The question is which share of S replaced by Se brings the lattice parameter a of ZrHf3S8 (single layer) to 3.6542 Å within 0.0100 Å. It is answered by runs with PET-OMat-S+D3(BJ) in UPET 0.3.1. Results can be obtained at 0, 12.5, 62.5, 75 and 100 % only.

At 75 %, the first calculation gives 3.7021 Å. The value is too high. A single run gives no direction, so the next try is at 100 %. The result is 3.7317 Å. By a straight line through the last two results, the target lies at about 35 %. The nearest setting available is 12.5 %. There the result is 3.6351 Å. The target lies between the results at 12.5 % and 75 %. So the next run is at 62.5 %, between them. It gives 3.6863 Å. The settings 12.5 % and 62.5 % are neighbours. The target 3.6542 Å lies between their results. Neither result is within the tolerance. The closest is 12.5 %, with 3.6351 Å. A straight line between the two results reaches 3.6542 Å at about 31 %.